Our task is to find a crystal. It should have a band gap of 2.488 eV, within 0.090 eV. The candidates are 13 crystals that contain gallium, and we calculate them one by one with LDA in PySCF. Before these calculations, the structures were relaxed. The method used for that step was PBEsol. Here are the candidates with their mean atomic mass. These values are known in advance.

| candidate | mean atomic mass (u) |
|---|---|
| GaInO3 (R3c) | 46.5 |
| Ga2Cu2SeS3 (Pc) | 55.2 |
| AlGa2N3 (P6_3mc) | 34.7 |
| GaAlAs2 (P3m1) | 61.6 |
| GaN (zinc blende) | 41.9 |
| GaBP2 (P-4m2) | 35.6 |
| GaN (wurtzite) | 41.9 |
| Ga3BP4 (P-43m) | 43.0 |
| Al2GaIn3Sb6 (P3m1) | 99.9 |
| AlGa2InO6 (R3) | 37.7 |
| Sc2AlGaN4 (P3m1) | 30.3 |
| AlGa3AsP3 (P3m1) | 50.5 |
| AgGaS2 (I-42d) | 60.4 |

For crystals that contain gallium, a higher mean atomic mass mostly goes with a smaller band gap. Earlier results show this. It helps us pick the next candidate. We start with GaAlAs2. The calculation gives 0.594 eV. The result is below what we want. We turn to Sc2AlGaN4, which has a lower mean atomic mass of 30.3 u. Its calculation gives 2.719 eV. A linear estimate from the last two results places the target near a mean atomic mass of 33.7 u. The closest remaining candidate is AlGa2N3, at 34.7 u, giving 2.511 eV. That is a match. The crystal meets the target of 2.488 eV, and the search ends after three runs.